The density of states near the Fermi level of Al3Cu2Ru5 (P2/m) as a function of pressure: search for the target value

Sought is the pressure at which Al3Cu2Ru5 (P2/m) has a density of states near the Fermi level of 0.963 states/eV per atom, within 0.005 states/eV per atom. Calculations with PBEsol in VASP are used. Only 0, 5, 10, 15 and 20 GPa are supported as settings for new runs.

The calculation at 0 GPa yields 1.036 states/eV per atom. A result above the target was obtained at the very first setting, which lay at one end of the range. Only one direction was therefore left open, and 5 GPa was run next, giving 1.003 states/eV per atom. Linear estimation from the last two runs gives about 11.1 GPa. The run is made at 10 GPa, the closest available, with the result 0.973 states/eV per atom. The direction was right, but the change was too small. At 20 GPa, further on, 0.923 states/eV per atom is obtained. A run at 15 GPa, between 10 GPa and 20 GPa where the target lies, yields 0.947 states/eV per atom. No setting meets the target. The target of 0.963 states/eV per atom lies between the results for the neighbouring settings 10 GPa and 15 GPa, but neither result is within the tolerance. The closest is 10 GPa, with 0.973 states/eV per atom. A straight-line interpolation between the two reaches the target at about 11.9 GPa.

All runs described above are listed below in the order in which they were made.

\begin{tabular}{lr}
\hline
pressure (GPa) & DOS within 0.2 eV of the Fermi level (states/eV per atom) \\
\hline
0 & 1.036 \\
5 & 1.003 \\
10 & 0.973 \\
20 & 0.923 \\
15 & 0.947 \\
\hline
\end{tabular}